From a set of 10 crystals that contain germanium, a crystal with a formation energy of −0.9080 eV/atom, within 0.0500 eV/atom, is to be found. For this, rVV10 calculations in the unnamed plane-wave code are carried out on one candidate after another. The table below lists the volume per atom of each candidate, as obtained in earlier calculations.

| candidate | volume per atom (Å³) |
|---|---|
| GaGe2SbTe2Se3 (P3m1) | 26.9 |
| Ge2SnSb6Te9S3 (Cm) | 31.2 |
| HfTi2GeS8 (Pmm2) | 21.9 |
| GeSnTe2 (P4mm) | 31.9 |
| ZnGe3O4 (Pmm2) | 15.6 |
| ZnGe2H6 (P2_1/c) | 13.7 |
| Ge4SnTe4S (R3m) | 28.8 |
| Ge4Se3S (Pm) | 24.4 |
| HfTi2GeSe8 (Pmm2) | 25.2 |
| SiGeO4 (I4_1/a) | 11.4 |

In earlier results for crystals that contain germanium, the formation energies and volumes per atom mostly rise together: a larger volume per atom goes with a higher formation energy. The search draws on this. Beginning with GeSnTe2, the calculation yields a formation energy of 0.0238 eV/atom. This is above the target, so a crystal with a smaller volume per atom is taken next. The choice is HfTi2GeS8, whose volume per atom is 21.9 Å³, and it gives −1.1095 eV/atom. A straight line through the last two results puts the target at a volume per atom of about 23.7 Å³. Of the remaining candidates, Ge4Se3S comes closest (24.4 Å³), and it gives −0.3010 eV/atom. The search was closed after three runs. The range in which the sought volume per atom should lie, 21.9 Å³ to 24.4 Å³, was inferred from the accumulated results and the guiding rule. No untried candidate falls within it. The closest result was −1.1095 eV/atom, obtained for HfTi2GeS8.